This search finds the biaxial strain in the (0001) plane for which the minimum direct gap of AlInO3 (R-3c) equals 2.07 eV within 0.02 eV. Calculations: PBE, Quantum ESPRESSO 7.5. We can only run the calculations at -1, 0, +1 and +2 %.

At 0 %, the first run gives 1.99 eV. The value is too low, but the direction is not yet known. A second run at +1 % gives 1.85 eV. From the last two runs, a straight line hits the target at roughly -0.6 %. At -1 %, the closest setting, the result is 2.07 eV. That is close enough to 2.07 eV. The search stops after three runs.